Which biaxial strain in the (100) plane puts the in-plane stress of AlAg (C2/m) at −1.8 GPa, within 0.2 GPa? Calculations with EAM in LAMMPS 22 Jul 2025 settle it. Runs are only available at -1, -0.5, +0.5 and +1 %.

A first run at −0.5 % gives −0.8 GPa. More stretching needs more tensile stress. With the current value too high, that points to −1 %, and the run there gives −1.8 GPa. That is within the tolerance, so the search stops here.